Finding the isotropic strain that gives BP (zinc blende) a chosen volume per atom

The aim is to find the isotropic strain giving BP (zinc blende) a volume per atom of 11.73 Å³, accurate to 0.05 Å³. Each run is a PBEsol calculation in the unnamed plane-wave code. Only the settings 0, +0.5, +2.5 and +3 % are available for runs.

The first run, at 0 %, gives 11.54 Å³. The current value is too low. It is known that a stretched lattice has more volume per atom, so +2.5 % is the sensible next step. The run at +2.5 % gives 12.43 Å³. A straight line through the last two runs reaches the target at about +0.53 %. The nearest available setting is +0.5 %, which gives 11.72 Å³. This meets the target of 11.73 Å³ within the tolerance, so no further runs are needed.